The pressure is sought at which the lattice parameter c of TaCrS4 (P-6m2) comes to 11.8822 Å (tolerance 0.0200 Å). Method: rev-vdW-DF2 in VASP 6.6.1. Runs can be made at 0, 0.5, 1 and 2 GPa only.

The first run, at 0.5 GPa, gives 11.9500 Å.

The current value is too high. As pressure usually shortens the lattice parameters, 1 GPa is the setting to try next. It gives 11.8691 Å.

This lies within the tolerance. Done after two runs.

Interpolated, the value 11.8822 Å itself lies at about 0.919 GPa.